Which of 11 crystals of space group Pm that contain nitrogen has a band gap of 2.113 eV, within 0.200 eV? The band gap is calculated for one candidate at a time with LDA in GPAW. The calculations use structures relaxed earlier with PBEsol.

The table lists the known mean atomic mass of every candidate.

| candidate | mean atomic mass (u) |
|---|---|
| Si5GeN8 | 23.2 |
| GaIn2BN4 | 45.8 |
| HfSi5N8 | 30.8 |
| Ga5InAs4N2 | 65.9 |
| Al7GaN8 | 23.2 |
| YAl2Ga4InN8 | 40.5 |
| TiSi5N8 | 21.5 |
| ScGa3In2N6 | 47.3 |
| Al7InN8 | 26.0 |
| ScAl2InN4 | 33.7 |
| AlGa3P2N2 | 40.8 |

Candidates are selected according to a trend among crystals of space group Pm that contain nitrogen: earlier results show that a higher mean atomic mass mostly goes with a smaller band gap. For Si5GeN8, the first candidate, the band gap comes out as 3.979 eV. To lower the result, YAl2Ga4InN8, with a higher mean atomic mass of 40.5 u, is calculated next: 1.534 eV. The last two results, joined by a straight line, point to a mean atomic mass near 36.4 u. Among those left, ScAl2InN4 at 33.7 u is closest, and it gives 2.270 eV. This crystal is therefore the one sought, and the search ends.